The task is to find, among 11 crystals that contain germanium, a crystal whose minimum direct gap is 0.429 eV within 0.100 eV. Each candidate is calculated in turn with r2SCAN, using VASP. Each candidate comes with its mean atomic mass, which is already known:

| candidate | mean atomic mass (u) |
|---|---|
| Si3Ge (R3m) | 39 |
| Zr3GeO8 (Cmmm) | 40 |
| Ti2SiGeO8 (I-4m2) | 27 |
| GePbSb2TeSe4 (Cm) | 107 |
| Si3Ge (Pmc2_1) | 39 |
| MgZnGe2O6 (C2/c) | 33 |
| Li4Cd2GeSnS8 (Pm) | 44 |
| GePb3Te4 (P4/mmm) | 151 |
| Zr3GeO8 (I4/mmm) | 40 |
| ZrGe3O8 (C2/m) | 36 |
| SiGe (Pmna) | 50 |

Among crystals that contain germanium, a higher mean atomic mass mostly goes with a smaller minimum direct gap, as earlier results show. The search uses this to pick candidates. We start with Li4Cd2GeSnS8 and obtain 2.635 eV. This is too high, so the next candidate has a higher mean atomic mass: GePbSb2TeSe4, at 107 u. It gives 0.400 eV. That meets the tolerance. The search ends here after two runs.